This section looks for a crystal among 14 crystals of space group Cmm2 whose longitudinal speed of sound is 7.89 km/s, within 0.10 km/s. Candidates are calculated one after another with MACE-MPA-0 in MACE. Earlier calculations give the mean nearest-neighbour distance for every candidate, as listed here.

\begin{tabular}{lr}
\hline
candidate & mean nearest-neighbour distance (Å) \\
\hline
ZrSiSn2O8 & 1.925 \\
Li4Mg2SiSn & 2.728 \\
Mg2Sb3AsO12 & 1.960 \\
Hf2TiNbS8 & 2.428 \\
TaWMo2 & 2.730 \\
AlGa3P2N2 & 2.086 \\
Ta2NbW3 & 2.771 \\
TiSiSn2O8 & 1.896 \\
TaAu3Te2S2 & 2.504 \\
Zr2Ta5NbSi4 & 2.646 \\
Zr2HfTa5Si4 & 2.665 \\
TaNbMo2 & 2.724 \\
Zr2V3W4Mo & 2.648 \\
Hf2VIrO8 & 2.001 \\
\hline
\end{tabular}

Within crystals of space group Cmm2, earlier results point to a lower longitudinal speed of sound for those with a larger mean nearest-neighbour distance, in most cases. This serves as a guide in the search.

First in line is Hf2TiNbS8, with a longitudinal speed of sound of 5.06 km/s. The result falls short of the target. Moving to a smaller mean nearest-neighbour distance, the next candidate is TiSiSn2O8 (1.896 Å), which gives 7.86 km/s. The search ends here, since this crystal meets the target of 7.89 km/s.